**In4SbAsP2 (Pmm2): formation energy against share of In replaced by Al**

At which share of In replaced by Al does the formation energy of In4SbAsP2 (Pmm2) reach -0.450 eV/atom, within 0.010 eV/atom? Calculations with PET-MAD-S 1.6+D3(BJ) in UPET answer this. The runs are limited to 0, 25, 50, 75 and 100 %.

We start at 25 %. The result is -0.346 eV/atom. Too high so far. To find the direction, we try 0 %. The result is -0.293 eV/atom. A straight line through the two latest points suggests 74 %. Running at 75 %, as close as the settings allow, gives -0.448 eV/atom. This is within the tolerance of the target, -0.450 eV/atom. The search ends here, after three runs.